The aim is to identify the biaxial strain in the (110) plane for which the mean nearest-neighbour distance of AlBN2 (P-4m2) equals 1.7157 Å to within 0.0009 Å. This is addressed by calculations with Quantum ESPRESSO 7.5 at the PBE level. The set of settings for which runs are possible is limited to -1, 0, +1 and +2 %.

The first calculation, at 0 %, gives 1.7029 Å. It is known that stretching a crystal usually moves its atoms apart. With the value so far too low, +1 % was therefore calculated next, giving 1.7091 Å. Assuming a linear dependence between the last two points, the target would be reached at about +2.1 %. At +2 %, the nearest setting available, 1.7152 Å is obtained. Since the deviation from 1.7157 Å is within the tolerance, this setting was accepted and the search was terminated after three runs.